Here 11 crystals that contain silicon are screened for a maximum zone-centre phonon frequency without LO shift of 376.51 cm⁻¹, with a tolerance of 9.00 cm⁻¹, by calculating one candidate after the other with MACE-MPA-0 in MACE 0.3.16.

From earlier calculations, the mean nearest-neighbour distance of each candidate is already known:

```
candidate   structure  mean nearest-neighbour distance (Å)
Co2IrSi6         Immm                               2.3427
Pt4SiGe3           R3                               2.5077
HfTaSi2          Pmmn                               2.6292
VPdSi          P4/nmm                               2.5053
TiPtRu2Si4         Pm                               2.4317
Ni3Si4Ge           R3                               2.4550
ZrCoNiSi2       I-4m2                               2.3835
Hf3W2Si3     P6_3/mcm                               2.6334
NiRu2SiGe2       P3m1                               2.5009
Pt2SiGe        P4/mmm                               2.6489
ZrSi2SnC2        Imm2                               2.0833
```

Earlier results for crystals that contain silicon show that those with a larger mean nearest-neighbour distance mostly have a lower maximum zone-centre phonon frequency without LO shift, which helps guide the choice of the next candidate.

Starting with Pt2SiGe, the calculation gives 268.90 cm⁻¹. The value falls short, so the next choice is Pt4SiGe3, whose mean nearest-neighbour distance of 2.5077 Å is smaller. Its result is 213.30 cm⁻¹. For Pt4SiGe3 the value went the wrong way despite the rule of thumb, which shows that the mean nearest-neighbour distance alone does not decide the outcome. Even so, the search goes on. Being too low, this calls for a candidate with a mean nearest-neighbour distance that is smaller. Co2IrSi6, at 2.3427 Å, gives 382.16 cm⁻¹. That matches the target of 376.51 cm⁻¹, and the search ends after three runs.